Finding the strain along [111] under uniaxial stress that gives Mg3ZnO4 (Pm-3m) the wanted density

So here's the problem: for Mg3ZnO4 (Pm-3m), what strain along [111] under uniaxial stress gives a density of 4.347 g/cm³, to within 0.006 g/cm³? We'll work it out with PBE calculations in VASP. Runs exist for -4.5, -3, -1.5 and 0 %. Those are the only settings we can pick from.

At 0 %, the first calculation comes out at 4.306 g/cm³. The current value is too low. It is known that stretching a crystal usually lowers its density. Following that, the next setting is -3 %, with a result of 4.386 g/cm³. Using a straight line through the two latest runs, we'd expect the target at about -1.5 %. We run the nearest setting, -1.5 %, and get 4.347 g/cm³. So the result falls within the tolerance, and the search is finished after three runs.